The question addressed here is at which biaxial strain in the (0001) plane the density of SiGe (R-3m) reaches 3.85 g/cm³, within 0.01 g/cm³, and it is answered by PBEsol calculations in GPAW 26.7.0. Calculations are available only at -0.75, 0, +0.75 and +1.5 %, so the answer can be given only in terms of these settings.

A first calculation at 0 % gives a value of 3.90 g/cm³. It is established that stretching a crystal usually lowers its density. As the value found up to this point is too high, the search continued at +1.5 %, where the calculation gave 3.81 g/cm³. The last two runs, joined by a straight line, suggest that the target lies at about +0.83 %. The next run therefore uses +0.75 %, the nearest setting available, and gives 3.85 g/cm³. With this value inside the tolerance, the search is complete, having taken three runs in total.